Locating a target density of states near the Fermi level among crystals that contain cobalt

A density of states near the Fermi level of 0.66 states/eV per atom, within 0.04 states/eV per atom, is sought among 16 crystals that contain cobalt, calculating the candidates one by one with AM05 in Quantum ESPRESSO. The calculations start from structures relaxed earlier with PBE.

Each candidate's mean atomic mass, known beforehand, is given below.

```
candidate   structure  mean atomic mass (u)
CoNi2Si6        P-3m1                  38.3
CoPdSi2        P2_1/m                  55.4
La3CoBr3        Pm-3m                 102.2
Fe2CoPd        P4/mmm                  69.3
CoPt2IrSi4         Pm                  94.2
CoNiB2         Pmn2_1                  34.8
TaCoRe           P3m1                 142.0
CoPt2Si6        P-3m1                  68.6
CoNiSi2          Pmm2                  43.4
TaCoMo           P3m1                 111.9
ZrHfCo4Si4       Cmmm                  61.8
Co3Ir            R-3m                  92.3
TaCrCo           P3m1                  97.3
LuCoNiO4          R3m                  50.9
FeCoB2          I-4m2                  34.1
TaAl4Co          R-3m                  58.0
```

Earlier results for crystals that contain cobalt show that those with a higher mean atomic mass mostly have a higher density of states near the Fermi level. The choice of candidate follows this rule.

The search starts with La3CoBr3, which gives 1.06 states/eV per atom.

Since the result lies above the target, the next candidate should have a lower mean atomic mass. The choice is Fe2CoPd (69.3 u), giving 0.75 states/eV per atom.

A linear estimate from the last two results places the target near a mean atomic mass of 59.7 u. The closest remaining candidate is TaAl4Co (58.0 u), which gives 0.65 states/eV per atom.

The crystal sought is thus found, its value meeting the target of 0.66 states/eV per atom within the tolerance.